### How the share of Ge replaced by Pb sets the maximum atomic spin moment of FeGe (P6/mmm)

Calculations with r2SCAN, run in GPAW, are used to find the share of Ge replaced by Pb that brings the maximum atomic spin moment of FeGe (P6/mmm) to 2.492 μB, allowing 0.030 μB either way. The structures used here come from an earlier relaxation with PBEsol, a different method from the one used for the values. The calculations can only be run at a fixed set of settings, however: 0, 33.3, 66.7 and 100 %.

A first calculation at 33.3 % comes out at 2.235 μB. That is too low, and a single run does not show which way to go, so a second is made at 100 %. It gives 2.659 μB.

The linear estimate from the two latest runs is about 74 %. Running at 66.7 %, the nearest possible setting, gives 2.496 μB. The run at 66.7 %, with 2.496 μB, meets the target, so we can stop after three runs.